The aim here is to find the biaxial strain in the (001) plane that gives ZrO2 (P4_2/nmc) a mean nearest-neighbour distance of 2.1033 Å, within 0.0020 Å. I ran the calculations with PET-OMAD-S in UPET. The settings are limited to 0, +1.2, +2.4 and +3.6 %, so any run has to use one of them.

At 0 %, the first run gave 2.0699 Å.
At this point the result was too low. It is known that stretching a crystal usually moves its atoms apart, and that told me which side to search on. The next setting was +1.2 %, with a result of 2.0814 Å.
Drawing a straight line through the last two results, I expected the target near +3.5 %. The closest setting I could use was +3.6 %, which gave 2.1038 Å.
Since this lies within the tolerance, no further runs were needed. The search took three runs in total.